Among 11 crystals of two elements, which one has a band gap equal to 1.99 eV, to within 0.09 eV? We answer this by calculating the band gap of candidates in turn, using B3LYP in PySCF. All geometries were taken from earlier relaxations with r2SCAN.

For every candidate the mean atomic mass is known beforehand, as listed here.

```
candidate             mean atomic mass (u)
Li3P (P6_3/mmc)                         13
Li2Te (antifluorite)                    47
Ge5C3 (P-43m)                           50
Li3As (P6_3/mmc)                        24
Si3Ge5 (P-43m)                          56
Li3Bi (Fm-3m)                           57
Li3N (P6_3/mmc)                          9
BSb (zinc blende)                       66
BAs (zinc blende)                       43
Si5Ge3 (Pm)                             45
HgTe (zinc blende)                     164
```

For crystals of two elements, earlier results indicate that the band gap is mostly smaller where the mean atomic mass is higher. We let this steer the search. For the first candidate, HgTe, we obtain a band gap of 0.51 eV. To bring the value up, we move to BSb, whose mean atomic mass of 66 u is lower. Its result is 1.94 eV. This is the crystal that meets the target of 1.99 eV, and we stop after two runs.